# Share of As replaced by Ge needed for a chosen lattice parameter a in InAs (zinc blende)

Question: at which share of As replaced by Ge does the lattice parameter a of InAs (zinc blende) come to 6.1906 Å, within 0.0007 Å? I answer it with PBE calculations in Quantum ESPRESSO. I can only run the calculation at 0, 6.25, 12.5 and 25 %.

At 6.25 % the result is 6.1887 Å. Below the target. To find the direction, I add a run at 25 %. It gives 6.2002 Å.

The results at 6.25 % and 25 % bracket the target. At 12.5 %, between them, I get 6.1904 Å. This result is within the tolerance, so no further runs are needed.